LiAu (CsCl type): solving for the biaxial strain in the (111) plane at a wanted volume per atom

Calculations with PBEsol in Quantum ESPRESSO were used to find the biaxial strain in the (111) plane at which the volume per atom of LiAu (CsCl type) is 14.471 Å³, within 0.030 Å³. There are no runs outside 0, +1, +2 and +3 %, so intermediate settings cannot be checked.

A first run at 0 % yields 14.264 Å³. The last value is too low, and stretching a crystal usually gives it more volume. The next setting is therefore +2 %, with a result of 14.698 Å³.

From a linear estimate the target lies at about +1.0 %, so next is +1 %, the closest available. It gives 14.477 Å³. That is within the tolerance of the target, so the search stops here after three runs.